**Finding the biaxial strain in the (100) plane that gives BaSrZr2O6 (Amm2) a target density**

The question here is at which biaxial strain in the (100) plane the density of BaSrZr2O6 (Amm2) reaches 5.77 g/cm³, within 0.02 g/cm³. We answer it with MACE-MPA-0 calculations in MACE 0.3.16. Runs can be done at -3, -1.5, 0, +1.5 and +3 %, but not at any setting in between or beyond.

We start at 0 % and get 5.53 g/cm³.

So far the value is too low. Since stretching a crystal usually lowers its density, the next setting to try is -3 %, which gives 5.77 g/cm³. That falls close enough to 5.77 g/cm³, and the search is done.